The goal is a lattice parameter a of 6.1734 Å for ZrMnIrGe (F-43m), within 0.0050 Å. We vary the share of Ge replaced by Si and calculate with HSE06 in the unnamed plane-wave code. Calculations are available only at 0, 33.3, 66.7 and 100 %.

We start at 100 %. This gives 6.1101 Å. The search began at an end of the available settings. That result falls short of the target. The next candidate is 66.7 %, on the only side left. It yields 6.1349 Å. Drawing a straight line through the last two results points to about 15 %. At the nearest setting, 0 %, the result is 6.1856 Å. Since the target lies between the runs at 0 % and 66.7 %, we choose 33.3 %. It gives 6.1600 Å. No setting meets the tolerance. The target of 6.1734 Å lies between the results for 0 % and 33.3 %, two neighbouring settings. The closer one is 0 %, with 6.1856 Å. A straight line between the two results reaches the target near 16 %.